# Finding the biaxial strain in the (0001) plane that gives SiC (P6_3mc) the wanted mean nearest-neighbour distance

Calculations with LAMMPS 22 Jul 2025 at the Tersoff level are employed to determine the biaxial strain in the (0001) plane at which the mean nearest-neighbour distance of SiC (P6_3mc) equals 1.871 Å within 0.001 Å. Calculations are available only at -0.8, 0, +0.8 and +1.6 %, so the answer has to be drawn from these settings.

A calculation at +0.8 % provides the starting value of 1.873 Å.

The result so far was too high, and since stretching a crystal usually moves its atoms apart, the next run used -0.8 %, which gave 1.860 Å.

The target lies between the results at -0.8 % and +0.8 %, so the next run is made at 0 %, in between, and gives 1.871 Å.

The result is therefore close enough to the target, and the search concluded after three runs.

All of the runs mentioned in this section appear in the table below, listed in the order they were performed.

```
strain (%)  mean nearest-neighbour distance (Å)
0.8                                       1.873
-0.8                                      1.860
0                                         1.871
```